Using UPET with PET-MAD-S 1.6, runs at several values of the strain along [001] under uniaxial stress are made until the volume per atom of HfNb2N3 (I4/mmm) is within 0.01 Å³ of 11.31 Å³. Runs are available only at the following settings: -2, -1, 0, +1 and +2 %.

Starting at -2 %, the calculation gives 11.04 Å³. At this point the value is too low. We know that stretching a crystal usually gives it more volume. Following that, the next choice is 0 %, and the result is 11.19 Å³. A linear estimate from the last two runs points to about +1.6 %. The run is made at +2 %, the nearest available setting, and yields 11.34 Å³. Since the target falls between the values at 0 % and +2 %, +1 % is tried next. The result is 11.27 Å³. Here the search runs out of settings. The result for +1 % and the result for +2 % sit on either side of 11.31 Å³, but neither is within the tolerance. Of the two, +2 % comes closest with 11.34 Å³. Joining the two results with a straight line reaches 11.31 Å³ near +1.6 %.